Which of these 12 crystals of three elements has a maximum zone-centre phonon frequency without LO shift of 623.9 cm⁻¹, within 10.0 cm⁻¹? The maximum zone-centre phonon frequency without LO shift is calculated with SevenNet-l3i5+D3(BJ) in SevenNet, one candidate at a time. The bulk modulus of each candidate comes from earlier calculations and is collected in the following table.

```
candidate  structure  bulk modulus (GPa)
Ga3InS4         P3m1                32.9
MgCdCl4         C2/m                21.2
Sc3SbO6           R3               121.2
ScAuO2          R-3m               138.1
CaMg4O5         Immm               140.2
InBN2          P-4m2               205.1
Hf3PtS8         P2/m                47.4
GaIn2Sb3          Cc                41.6
Zn4CdS5          R3m                72.6
HfSeS           P3m1                43.8
Zn2PCl          P3m1                34.0
Al4SbAs3        P3m1                64.2
```

Earlier results for crystals of three elements show that those with a higher bulk modulus mostly have a higher maximum zone-centre phonon frequency without LO shift, which helps guide the choice. The first crystal calculated is InBN2. Its maximum zone-centre phonon frequency without LO shift is 845.1 cm⁻¹. That is too high, so the next candidate has a lower bulk modulus: ScAuO2, with 138.1 GPa. It gives 611.1 cm⁻¹. Drawing a straight line through the two latest results, the target should lie near a bulk modulus of 141.8 GPa. The closest remaining candidate is CaMg4O5 (140.2 GPa), which yields 618.7 cm⁻¹. That is close enough to 623.9 cm⁻¹, which makes this the crystal the search was after.